Which strain along [111] under uniaxial stress gives Cu2O (Pn-3m) a uniaxial stress of −1.5 GPa, to within 0.2 GPa? This is determined by calculations with rigid-ion Morse in LAMMPS. Calculations are limited to -3, -1.5, +1.5 and +3 %.

Run 1, at −1.5 %: −0.9 GPa.

More stretching needs more tensile stress. With the value too high, −3 % is the next setting, and it yields −1.9 GPa. Between the neighbouring settings −3 % and −1.5 % the result passes through −1.5 GPa, yet neither is within tolerance. The nearer of the two is −3 %, giving −1.9 GPa. The linear estimate for the target is about −2.4 %.